The aim is to find the biaxial strain in the (100) plane at which K4AgAuBi2 (C2/m) has a strain normal to the plane of 0.421 % to within 0.080 %. Each run is a PBE+D3(BJ) calculation in CP2K. Only -1, -0.5, +0.5 and +1 % can be used as settings for the runs.

A first calculation at -1 % returns 0.795 %. Because a crystal that is stretched in a plane usually gets thinner across it, a value that is too high points to -0.5 % as the next setting. That run gives 0.381 %. This is within the tolerance, so the search ends after two runs. Exactly 0.421 % would lie at about -0.548 %, interpolated between the runs.